**Locating a crystal with a chosen density among crystals that contain lithium**

We look for a crystal among 14 crystals that contain lithium whose density is 1.054 g/cm³, to within 0.200 g/cm³. Each candidate is calculated separately with PBEsol, using GPAW 26.7.0. Each candidate is listed below with its mean atomic mass, which is known in advance.

| candidate | mean atomic mass (u) |
|---|---|
| K3Li3AsP (R3m) | 30.50 |
| Li2TlCd (F-43m) | 82.67 |
| LiAlS2 (R3m) | 24.51 |
| LiAlSi (half-Heusler) | 20.67 |
| LiAlGa (P6_3/mmc) | 34.55 |
| LiAu (CsCl type) | 101.95 |
| LiAgAsCl (Pmmn) | 56.30 |
| SrLi2Ga (R-3m) | 42.81 |
| Li2BrCl (P3m1) | 32.31 |
| LiZn (Fd-3m) | 36.16 |
| Li4AlGaRh2 (P-4m2) | 41.29 |
| Li2TaVGa2S8 (C2/m) | 45.84 |
| Na5Li3 (Im-3m) | 16.97 |
| K2LiVS4 (Fddd) | 33.04 |

For crystals that contain lithium, earlier results indicate that the density is mostly higher when the mean atomic mass is higher. The next candidate is chosen with this in mind.

Run 1: Li2TlCd, which gives 7.219 g/cm³. That is too high, so a crystal with a lower mean atomic mass is next: K3Li3AsP, with a mean atomic mass of 30.50 u. It gives 1.885 g/cm³. A straight line through the two latest points gives a mean atomic mass of about 22.37 u. The nearest candidate left is LiAlSi (20.67 u), which gives 1.992 g/cm³. Contrary to the rule of thumb, LiAlSi took us further from the target. The mean atomic mass evidently does not decide everything, and the search goes on. Since we are above the target, we move to a lower mean atomic mass. Na5Li3, at 16.97 u, gives 0.931 g/cm³. The search is complete: this is the crystal we were after, found after four runs.